**Searching over the biaxial strain in the (11-20) plane for a wanted volume per atom of CuScO2 (R-3m)**

Here we search for the biaxial strain in the (11-20) plane that gives CuScO2 (R-3m) a volume per atom of 12.81 Å³, to within 0.04 Å³. The calculations are done with PBEsol, using GPAW 26.7.0. The settings available to us are limited to 0, +1.5, +3 and +4.5 %, so the search has to stay within these values.

To start, we run the calculation at 0 %. It gives 12.58 Å³.

At this point the result is too low. Here a basic fact helps us: stretching a crystal usually gives it more volume. Following it, we choose +3 % for the next run and obtain 13.06 Å³.

A linear estimate from the last two runs puts the target at about +1.4 %. The nearest setting we can use is +1.5 %, which gives 12.81 Å³.

We have reached 12.81 Å³ within the tolerance, and the search ends here.